# Finding a crystal with a target minimum direct gap among crystals of three elements

Out of 11 crystals of three elements, which one has a minimum direct gap of 1.4 eV, to within 0.1 eV? I calculated the candidates one by one with PBE+D3(BJ) in GPAW. All structures used here come from an earlier relaxation with r2SCAN.

The table below lists the mean atomic mass of each candidate, which is known in advance.

\begin{tabular}{lr}
\hline
candidate & mean atomic mass (u) \\
\hline
LiAgCl2 (R-3m) & 46.4 \\
Rb2ICl (P4/mmm) & 83.3 \\
CuBiF4 (R-3m) & 58.1 \\
LiAuCl2 (R-3m) & 68.7 \\
Na4SeS (P4/mmm) & 33.8 \\
Cd2TeSe (P3m1) & 107.8 \\
MgHgSe2 (R3m) & 95.7 \\
GeTe2O6 (P2\_1/c) & 47.1 \\
LiCuCl2 (R-3m) & 35.3 \\
MgSiO3 (R3c) & 20.1 \\
MgCdSe2 (R3m) & 73.7 \\
\hline
\end{tabular}

Earlier results for crystals of three elements suggest that a higher mean atomic mass usually goes with a smaller minimum direct gap, and we use that to guide the choice.

The first candidate, LiAgCl2, gives 2.9 eV.

Too high, so the next choice is MgCdSe2, whose mean atomic mass is higher at 73.7 u. The result is 1.3 eV.

So this is the one, and the search ends after two runs.